Which of 11 films that contain arsenic has an ionisation energy of 5.590 eV, within 0.080 eV? We calculate the ionisation energy one candidate at a time with r2SCAN+D3(BJ)-ATM in the unnamed code. The band gap of each candidate is known from earlier calculations, as listed below.

| candidate | crystal structure | film | band gap (eV) |
|---|---|---|---|
| Sr2ZnAsP(110) | Cmc2_1 | 16.3 Å | 1.05 |
| Al6As5P(10-10) | P31m | 18.1 Å | 1.92 |
| Ga2BSbAs2(11-20) | P3m1 | 5.8 Å | 0.23 |
| AlInSbAs(11-20) | P3m1 | 6.6 Å | 1.05 |
| AlGaIn4As6(010) | Cm | 18.9 Å | 0.94 |
| Ag3AsS4(100) | Pmn2_1 | 7.7 Å | 1.85 |
| La5As4P(010) | Immm | 6.1 Å | 0.34 |
| Al3InBAs5(11-20) | R3m | 5.9 Å | 0.29 |
| Ga2InAs3(100) | Imm2 | 4.1 Å | 1.88 |
| In4AsP3(11-20) | P3m1 | 6.3 Å | 1.49 |
| CdGeAs2(110) | I-42d | 16.8 Å | 0.81 |

Among films that contain arsenic, a larger band gap has mostly gone with a higher ionisation energy in earlier results, and this guides the search.

The first candidate, CdGeAs2(110), gives 5.189 eV.

To raise the result, the next candidate has a larger band gap: AlInSbAs(11-20) at 1.05 eV, yielding 5.330 eV.

A linear estimate places the target near a band gap of 1.49 eV. The closest remaining candidate, In4AsP3(11-20) at 1.49 eV, yields 5.619 eV.

This crystal meets the target of 5.590 eV, ending the search after three runs.